I looked for a crystal among 12 crystals of space group I-42m with a formation energy of -2.39 eV/atom within 0.10 eV/atom, calculating one candidate at a time with PBEsol in VASP 6.6.1. The mean nearest-neighbour distance for each candidate, from earlier calculations:

| candidate | mean nearest-neighbour distance (Å) |
|---|---|
| Zr3HfS8 | 2.502 |
| TlCd2AgSe4 | 2.620 |
| LaTiAl2O6 | 1.969 |
| Li3NbO8 | 1.674 |
| CdCu2GeSe4 | 2.422 |
| BaSrTa2N2O4 | 2.174 |
| In2CdSiAs4 | 2.470 |
| CaTi2PbO6 | 2.068 |
| Hf3SnO8 | 2.031 |
| CsLaSn2O6 | 2.208 |
| Sc2ZrPbO6 | 2.137 |
| Zn2Al2Pd5Pt7 | 2.718 |

The choice of candidates rests on earlier results for crystals of space group I-42m: those with a larger mean nearest-neighbour distance mostly have a higher formation energy.

First candidate: Hf3SnO8, giving -3.15 eV/atom. The value is too low, so a larger mean nearest-neighbour distance is needed. CsLaSn2O6, at 2.208 Å, gives -2.09 eV/atom. The linear estimate from the last two results is a mean nearest-neighbour distance of about 2.158 Å. The closest remaining candidate is BaSrTa2N2O4, at 2.174 Å, giving -2.44 eV/atom. This is the crystal in question. The search is finished after three runs.